A worked example: screening crystals that contain indium by minimum direct gap

Here we search among 15 crystals that contain indium for a minimum direct gap of 3.5 eV. A result within 0.1 eV counts as a match. We calculate the candidates one after another with PBE+D3(BJ) in GPAW. Before these calculations, the crystal structures had been relaxed with PBE. Before we start, it helps to look at the known mean atomic mass of each candidate, listed below.

```
candidate      structure  mean atomic mass (u)
Al2Ga5InAs8           Cm                  69.8
In2CdSe4             I-4                  94.0
Cs2InBiBrCl5        I4mm                  84.7
AlInCdO4            Imma                  45.5
Al2Ga2InAs2P3         Cm                  55.1
Al3GaIn2N6            Cm                  38.7
Al2InAsP2           P3m1                  50.9
Al3InO6               R3                  29.2
AlIn5P6             P3m1                  65.6
AlGa2InO6             Cm                  37.7
Al3GaIn2Sb6           Cm                  92.6
GaInP2               R3m                  61.6
GaInN2                Cm                  53.1
AlInO3              C2/m                  38.0
GaInAsP              R3m                  72.6
```

Earlier results for crystals that contain indium show that those with a higher mean atomic mass mostly have a smaller minimum direct gap. We can use this to guide our choice among the candidates.

First we take AlIn5P6, for which the minimum direct gap is 0.8 eV. Too low. So the next pick has a lower mean atomic mass. Al3InO6, with 29.2 u, gives 3.6 eV. We can stop here: this crystal meets the target of 3.5 eV.